## Ga3AsPN (P3m1): finding the biaxial strain in the (11-20) plane that gives the wanted in-plane stress

Target: an in-plane stress of 1.551 GPa for Ga3AsPN (P3m1), within 0.400 GPa. To get there, the biaxial strain in the (11-20) plane is changed and each run is calculated in VASP with PBE. Calculations are limited to -2.4, -1.2, +1.2 and +2.4 %.

First run at +2.4 %: 3.246 GPa. So far the value is too high. Known from physics: more stretching needs more tensile stress. Next run uses +1.2 % and gives 1.732 GPa. Target reached, and the search ends after two runs.